Which pressure gives HgI (I4/mmm) a lattice parameter a of 4.83 Å? A result within 0.01 Å counts as a hit. Runs are made with rev-vdW-DF2 in Quantum ESPRESSO. The runs are limited to 0, 0.5, 1 and 2 GPa.

We begin with 0 GPa. This gives 4.91 Å.

So far the result is too high. Since pressure usually shortens the lattice parameters, we move to 0.5 GPa. The result is 4.84 Å.

This result matches 4.83 Å within the tolerance. So the search is complete.